Search among crystals that contain aluminium for a target elastic constant C44

This search looked for an elastic constant C44 of 110 GPa, within 3 GPa, among 12 crystals that contain aluminium. The elastic constant C44 was computed candidate by candidate with PET-OMAD-S in UPET. Each candidate's volume per atom, as obtained in earlier calculations, is given in the following table.

```json
[
  {"candidate": "Al2InAs2N (I-4m2)", "volume per atom (Å³)": 19.1},
  {"candidate": "AlInBiAs (R3m)", "volume per atom (Å³)": 30.0},
  {"candidate": "AlGa2Sb3 (I-4m2)", "volume per atom (Å³)": 28.7},
  {"candidate": "TiAl2Ru (F-43m)", "volume per atom (Å³)": 14.3},
  {"candidate": "AlB3N4 (P-43m)", "volume per atom (Å³)": 7.0},
  {"candidate": "Al4Sb3As (P-43m)", "volume per atom (Å³)": 27.5},
  {"candidate": "Al2AsN (P3m1)", "volume per atom (Å³)": 15.9},
  {"candidate": "Al2BAs3 (P3m1)", "volume per atom (Å³)": 19.8},
  {"candidate": "AlIn2SbAs2 (P3m1)", "volume per atom (Å³)": 28.3},
  {"candidate": "AlGa2As2P (I-4m2)", "volume per atom (Å³)": 21.9},
  {"candidate": "Li2AlPb (P4/mmm)", "volume per atom (Å³)": 18.4},
  {"candidate": "NbAl2Ru3 (P-3m1)", "volume per atom (Å³)": 13.9}
]
```

Earlier results for crystals that contain aluminium showed that those with a larger volume per atom mostly had a lower elastic constant C44. This trend guided the choice of candidates.

For AlInBiAs, the first candidate, the result was 18 GPa. The result lay below the target. The next candidate, Al2BAs3, had a smaller volume per atom (19.8 Å³) and gave 38 GPa. Below target, so the search moved to a smaller volume per atom: NbAl2Ru3 (13.9 Å³) gave 108 GPa. With this result inside the tolerance, the crystal was identified and no further candidates were examined. The search used three runs.